Selecting among single layers that contain nitrogen by electron affinity

Using PBE in CP2K, we calculate the electron affinity of 9 single layers that contain nitrogen one by one until a value of 3.18 eV, within 0.10 eV, is found.

For each candidate, the band gap from earlier calculations is given below.

```
candidate  band gap (eV)
Ga3P2N              0.91
HfSnN2Cl2           1.31
ZrSnN2Cl2           1.22
Al3P2N              1.90
Ge2BrN              0.79
B3PN2               2.05
AlBN2               3.57
Ge2IN               0.89
GaN                 2.11
```

Among single layers that contain nitrogen, a larger band gap mostly goes with a smaller electron affinity, according to earlier results. The search uses this trend. We start with ZrSnN2Cl2, which gives 6.02 eV. Since the result exceeds the target, the next candidate has a larger band gap. This is AlBN2 (3.57 eV), which gives 1.79 eV. Being below the target, the result calls for a smaller band gap. The next candidate, GaN at 2.11 eV, gives 3.18 eV. With a result matching 3.18 eV, this crystal is the one sought, identified after three runs.